Among 9 films with (010) faces, we look for one with an ionisation energy of 5.53 eV within 0.10 eV. The ionisation energy is calculated for one candidate at a time with r2SCAN in the unnamed plane-wave code.

The mean nearest-neighbour distance of each candidate is known from earlier calculations. The values are listed below.

```
candidate          crystal structure    film  mean nearest-neighbour distance (Å)
TiRuO4(010)                     Cmmm   6.6 Å                               1.8773
Ba3P4(010)                      Fdd2  18.3 Å                               2.6498
Al3Ga3Sb2As4(010)                 Cm  18.8 Å                               2.4840
AlGa4InN6(010)                    Cm   9.8 Å                               1.9009
SiGeO4(010)                     Cmmm   9.2 Å                               1.7922
GaIn3P4(010)                      Cm   8.2 Å                               2.4384
SnSiO4(010)                     Cmmm  16.3 Å                               1.8390
CrIn2TeO8(010)                  Cmmm   3.4 Å                               1.9660
Nb2O5(010)                      Pmmn  19.3 Å                               1.8569
```

The choice of candidates is guided by earlier results for films with (010) faces. In these, the ionisation energy is mostly lower when the mean nearest-neighbour distance is larger. The first calculation, for AlGa4InN6(010), gives 6.22 eV. This result is too high, so the next candidate should have a larger mean nearest-neighbour distance. It is CrIn2TeO8(010), with a mean nearest-neighbour distance of 1.9660 Å, and gives 6.36 eV. Contrary to the expected trend, CrIn2TeO8(010) lies further from the target. The mean nearest-neighbour distance alone does not decide the outcome. Since the value is too high, GaIn3P4(010) is taken next for its larger mean nearest-neighbour distance of 2.4384 Å. The result is 5.49 eV. The result agrees with the target of 5.53 eV within the tolerance. This crystal is the one looked for.